Out of 10 crystals with the cubic perovskite structure that contain oxygen, which one has a Debye temperature of 398.9 K within 10.0 K? Candidates are calculated one at a time with PBE in VASP to answer this.

The candidates and their volumes per atom, as obtained in earlier calculations, are as follows:

| candidate | volume per atom (Å³) |
|---|---|
| LaAlO3 | 11.1 |
| BaRuO3 | 13.2 |
| RuPbO3 | 12.7 |
| SrTiO3 | 12.2 |
| MgTiO3 | 11.3 |
| BaTiO3 | 13.0 |
| CaTiO3 | 11.7 |
| MgSnO3 | 13.0 |
| TaZnO3 | 12.7 |
| HfPbO3 | 14.3 |

For crystals with the cubic perovskite structure that contain oxygen, earlier results show that the Debye temperature is mostly lower where the volume per atom is larger, so the search follows that trend. The search begins with BaRuO3, for which the Debye temperature is 478.4 K. That is too high, so the next candidate should have a volume per atom that is larger: HfPbO3, with 14.3 Å³. It gives 402.6 K. This crystal fits the requirement, so no further candidates need to be checked.